Calculations with LDA in SIESTA 5.4.2 are used to find the strain along [11-20] under uniaxial stress that brings the transverse strain of AlBPN (P3m1) to 0.149 % within 0.020 %. Only the following settings can be evaluated: -1, -0.5, +0.5 and +1 %.

A first calculation at -0.5 % yields 0.082 %. At this stage the result is too low. It is known that a crystal that is stretched in one direction usually shrinks across it. The search therefore moves to -1 %, where the value is 0.163 %. This is within the tolerance of the target, and the search ends. By interpolation between the runs, a value of exactly 0.149 % corresponds to about -0.914 %.